### Finding the strain along [111] under uniaxial stress that gives Li2InPd (F-43m) a target density

We search for the strain along [111] under uniaxial stress that sets the density of Li2InPd (F-43m) to 5.945 g/cm³ within 0.006 g/cm³. Each run uses PET-OMat-S in UPET. Calculations are available only at -2, -1, 0, +1 and +2 %.

At 0 %, the first calculation yields 5.934 g/cm³. The result to date is too low. The next step follows from the fact that stretching a crystal usually lowers its density. Setting -2 % gives 5.995 g/cm³. The values at -2 % and 0 % lie on either side of the target. A run at -1 % in between yields 5.963 g/cm³. The closest result, 5.934 g/cm³, comes from 0 %. It still lies outside the tolerance. The target of 5.945 g/cm³ lies between the results of the neighbouring settings -1 % and 0 %. A linear interpolation between them gives about -0.4 %. No setting therefore satisfies the target.